To determine the biaxial strain in the (110) plane that gives Ti (fcc) an in-plane stress of -5.297 GPa (within 0.600 GPa), I performed calculations with EAM in LAMMPS. Calculations are available only at the following settings: -3, -1.5, +1.5 and +3 %.

The first run, at +3 %, gives 6.060 GPa.

The search has so far produced a value that is too high. As more stretching needs more tensile stress, the setting to try next is +1.5 %. Its result is 3.054 GPa.

A linear estimate from the last two results places the target near -2.7 %. I therefore ran at -3 %, the closest setting available, which gives -4.941 GPa.

This lies within the tolerance of the target, so I end the search here, after three runs.